**Determination of the biaxial strain in the (001) plane at which Fe3Co2Pt (Imma) attains a target density**

Target: a density of 10.79 g/cm³ (tolerance 0.01 g/cm³) for Fe3Co2Pt (Imma), adjusted through the biaxial strain in the (001) plane. Method: PBE, VASP 6.6.1. Calculations are available only at -0.5, 0, +0.5 and +1 %.

The search starts at 0 %, with a result of 10.74 g/cm³. Because stretching a crystal usually lowers its density and the present value is too low, setting −0.5 % was taken next. It gave 10.79 g/cm³. The deviation from the target of 10.79 g/cm³ is within the tolerance, and the search ends after two runs.